# Progress report: strain along [001] under uniaxial stress and the mean nearest-neighbour distance of K2Te (antifluorite)

The question for K2Te (antifluorite) is at which strain along [001] under uniaxial stress its mean nearest-neighbour distance reaches 3.5351 Å, within 0.0008 Å. I am answering it with r2SCAN calculations in GPAW. My runs are restricted to -1, 0, +1 and +2 %.

I started at 0 %, which gives 3.5296 Å.
The value so far was too low. Since stretching a crystal usually moves its atoms apart, I moved to +1 %, on the side this points to, and obtained 3.5347 Å.
This is within the tolerance, so I stopped the search after two runs.